This part searches for a value of the pressure that brings the elastic constant C11 of Li (bcc) to 24.0 GPa. Results within 0.5 GPa count as a match. The method is PBEsol, and the program is VASP 6.6.1. The calculations can only be done at 0, 1, 2 and 3 GPa.

I started at 2 GPa. This gives 20.7 GPa. This value is too low. One run does not show which way to go. So a second run is made at 3 GPa. It gives 24.2 GPa.

The target of 24.0 GPa is met within the tolerance. The search took two runs. Interpolation between the runs suggests that 24.0 GPa is reached exactly at about 2.94 GPa.